Finding the share of Al replaced by Sc that gives LaYAl2O6 (I-42m) a wanted lattice parameter c

The question is which share of Al replaced by Sc gives LaYAl2O6 (I-42m) a lattice parameter c of 7.8101 Å, to within 0.0200 Å, and it is answered by MACE-MPA-0+D3(BJ) calculations in MACE 0.3.16. Here the available settings are 0, 25, 50, 75 and 100 %, and results exist for no others.

The first run, at 75 %, gives 7.9472 Å.

That lies above the target. To learn which way to move, we add a run at 50 %, which gives 7.7974 Å. That is close enough to the target, and the search is complete after two runs.